A crystal with a chosen effective electron mass among crystals of three elements

Which of 10 crystals of three elements has an effective electron mass of 0.210 mₑ, within 0.020 mₑ? The effective electron mass is calculated for one candidate at a time with LAK in VASP. Each crystal structure had been relaxed with r2SCAN beforehand.

The table lists the minimum direct gap of every candidate, taken from earlier calculations.

| candidate | structure | minimum direct gap (eV) |
|---|---|---|
| Al7GaP8 | Pm | 2.57 |
| MgZn3O4 | Cm | 2.03 |
| SnSiO4 | P-6m2 | 3.64 |
| KYS2 | R-3m | 3.66 |
| Si3SnO8 | P-4m2 | 4.23 |
| GeSnO4 | P312 | 3.24 |
| AlGa3O6 | R-3 | 4.67 |
| SiGeO4 | P312 | 5.03 |
| SiSn3O8 | P2/m | 2.60 |
| AlGa4Sb5 | R3m | 0.75 |

Earlier results for crystals of three elements show that those with a larger minimum direct gap mostly have a larger effective electron mass. This guides the choice among the candidates. First comes KYS2, whose effective electron mass is 0.585 mₑ. Since the value exceeds the target, AlGa4Sb5 follows, with a smaller minimum direct gap of 0.75 eV. It yields 0.048 mₑ. A straight line through the last two results puts the target at a minimum direct gap of about 1.63 eV. Of the remaining candidates, MgZn3O4 comes nearest, with 2.03 eV, and it gives 0.262 mₑ. No crystal meeting the condition was found in three runs. Taken together with the guiding rule, the results narrow the wanted minimum direct gap to the interval between 0.75 eV and 2.03 eV. The untried candidates all lie outside it, so the search ends. The closest value obtained was 0.262 mₑ, for MgZn3O4.